Which of 10 crystals of space group Cm has a maximum zone-centre phonon frequency without LO shift of 316 cm⁻¹, to within 30 cm⁻¹? To answer this, the maximum zone-centre phonon frequency without LO shift is calculated for individual candidates in turn, using SevenNet-0+D3(BJ) in SevenNet 0.13.0.

The candidates and their mean nearest-neighbour distance, as obtained in earlier calculations, are listed in the table below.

```
candidate   mean nearest-neighbour distance (Å)
Sc2SiGeO7                                  1.76
ZnBe5O6                                    1.66
Si4SN4O                                    1.74
Ga4SeS3                                    2.36
Hf4SN4O                                    2.04
Sc2TiSiO7                                  1.78
In2SiGeO7                                  1.77
La2SiGeO7                                  1.82
Y2SiGeO7                                   1.79
Ga2In2SeS3                                 2.40
```

The selection relies on a trend seen in earlier results for crystals of space group Cm: those with a larger mean nearest-neighbour distance mostly have a lower maximum zone-centre phonon frequency without LO shift. The initial candidate is In2SiGeO7, which gives 1047 cm⁻¹. To lower the result, the next crystal has a larger mean nearest-neighbour distance: Ga2In2SeS3, at 2.40 Å. Its calculation gives 314 cm⁻¹. The search is therefore complete, with this crystal as the result after two runs.